**Search over biaxial strain in the (001) plane for a chosen mean nearest-neighbour distance of SrNb2PbO6 (P4/mmm)**

For SrNb2PbO6 (P4/mmm) we search for the biaxial strain in the (001) plane that gives a mean nearest-neighbour distance of 2.1730 Å within 0.0020 Å. Each run is an r2SCAN calculation in VASP. Calculations can be done at -2.4, -1.2, 0, +1.2 and +2.4 %, and at no other setting.

We start at +2.4 % and get 2.2011 Å. The current result is too high. It helps to recall that stretching a crystal usually moves its atoms apart. Following that, we moved to 0 %, with a result of 2.1848 Å.

A linear estimate from the last two runs points to about −1.7 %. We run at the closest available setting, −1.2 %, and get 2.1724 Å. That is within the tolerance, so the search ends here.